The task is to find which of 15 crystals of space group P3m1 has a minimum direct gap of 1.061 eV, within 0.080 eV. Single-candidate runs with LDA in FLEUR are used. All structures had been relaxed with PBE before these calculations. For all candidates the mean atomic mass is available in advance, as listed below.

| candidate | mean atomic mass (u) |
|---|---|
| LiYSeO | 48 |
| Al2InN3 | 35 |
| ScInN2 | 47 |
| SrGaGeH | 58 |
| MgZnSe2 | 62 |
| Zn2SeS | 60 |
| LiYSO | 36 |
| Mg2PCl | 29 |
| ScBN2 | 21 |
| GaBPN | 31 |
| LiYTeO | 60 |
| Mg2Cd2TeSe3 | 80 |
| GaAlP2 | 40 |
| CdPbTeSe | 132 |
| ScAlN2 | 25 |

In earlier results for crystals of space group P3m1, mean atomic mass and minimum direct gap mostly move in opposite directions, with a higher mean atomic mass corresponding to a smaller minimum direct gap. Candidates are chosen accordingly.

The search begins with LiYTeO, for which the calculated minimum direct gap is 0.417 eV.

The result is too low. Al2InN3, with a lower mean atomic mass of 35 u, follows and gives 1.116 eV.

The target of 1.061 eV is met by Al2InN3, at 1.116 eV. Total: two runs.